Among 11 crystals of two elements, the aim is a phonon-limited resistivity at 300 K of 10.6 μΩ cm within 0.8 μΩ cm. Candidates are calculated one after another with PBEsol in the unnamed code. Known values of Drude plasma energy, from earlier calculations, are collected in the table below for all candidates.

```
candidate,structure,Drude plasma energy (eV)
Al3Os2,I4/mmm,4.4
ScGa3,Cu3Au type,7.0
PtGe2,Pnnm,4.3
Zn3Pt,P-6m2,7.0
AlMo3,Immm,4.8
TiSi2,Fddd,5.2
Ta3In,P4/mmm,3.8
LaAl2,cubic Laves,3.7
Cu2Pt,CdI2 type,7.2
HfC,rock salt,3.6
Cu3Ge,I4/mmm,7.0
```

For crystals of two elements, earlier results point to a trend: a higher Drude plasma energy mostly comes with a lower phonon-limited resistivity at 300 K. The choice of candidates follows it. First comes Ta3In, whose phonon-limited resistivity at 300 K comes out as 26.5 μΩ cm. With the value above the target, TiSi2 is tried next for its higher Drude plasma energy of 5.2 eV. The result is 10.9 μΩ cm. That is close enough to 10.6 μΩ cm, so the search stops after two runs.